# Data on Al4GaSb5 (Imm2): band gap versus share of Al replaced by In

The search described below seeks the share of Al replaced by In at which Al4GaSb5 (Imm2) has a band gap of 1.254 eV, within 0.050 eV, with every run done with r2SCAN in GPAW. Runs are available at 0, 25, 50 and 75 % and at no other settings, which means the setting in question can only be one of these.

The first run, at 75 %, gives 0.376 eV. With the first run placed at an extreme setting and its result too low, the remaining choices all lay on one side of it. The search therefore continued with 50 %, and the result there was 0.760 eV. From a straight line through the last two runs, the target should be reached at about 18 %. The next run is therefore made at 25 %, the nearest setting available, and gives 1.076 eV. A straight line through the last two runs reaches the target at about 11 %, so the nearest available setting, 0 %, is taken next and gives 1.282 eV. The result is within the tolerance of the target, which concludes the search.